# Finding the pressure that gives AlH3 (R-3c) the lattice parameter c we want

We want the pressure at which the lattice parameter c of AlH3 (R-3c) reaches 11.17 Å, within 0.04 Å, and we find it with PET-OMAD-S calculations in UPET 0.3.1. We can only run calculations at 0, 5, 10, 15 and 20 GPa, so those are the settings we have to work with.

Our first try is at 20 GPa, and it comes out at 11.04 Å.

Right now we are too low. Here the physics helps: pressure usually shortens the lattice parameters. That points us to 10 GPa, which gives 11.40 Å.

A straight line through our last two results says about 16.4 GPa. We pick 15 GPa, the setting nearest to it, and get 11.20 Å.

Close enough: the result sits within the tolerance, so the search ends here.